Among 11 crystals that contain palladium, we searched for one with a maximum atomic spin moment of 0.857 μB, within 0.080 μB, calculating one candidate at a time with VASP 6.6.1 at the r2SCAN+rVV10 level. For each candidate, the table below gives the density of states near the Fermi level obtained in earlier calculations.

| candidate | DOS within 0.2 eV of the Fermi level (states/eV per atom) |
|---|---|
| FePd (CsCl type) | 1.088 |
| Co2Pd (I4/mmm) | 0.776 |
| CoPd (WC type) | 0.920 |
| Fe3Pd (Cu3Au type) | 0.975 |
| MnFePd2 (I-4m2) | 0.481 |
| MnPd3 (Cu3Au type) | 0.765 |
| Fe2CoPd (P3m1) | 0.608 |
| FePd3 (Cu3Au type) | 0.597 |
| CoPd (CsCl type) | 0.750 |
| Ni3Pd (R-3m) | 1.195 |
| FePd2Pt (Pmmm) | 0.744 |

In earlier results for crystals that contain palladium, crystals with a higher density of states near the Fermi level mostly had a smaller maximum atomic spin moment, which guides the selection here.

Calculated first, CoPd (CsCl type) has a maximum atomic spin moment of 2.190 μB.

Being too high, this led us to a candidate with a higher density of states near the Fermi level, namely Fe3Pd (0.975 states/eV per atom), for which the calculation gives 3.025 μB.

For Fe3Pd, the result moved away from the target rather than toward it, indicating that more than the density of states near the Fermi level is at play. With the result above the target, we turned to Ni3Pd, whose density of states near the Fermi level of 1.195 states/eV per atom is higher, and found 0.828 μB.

As this value agrees with 0.857 μB within the tolerance, this is the crystal sought, and the search ends here.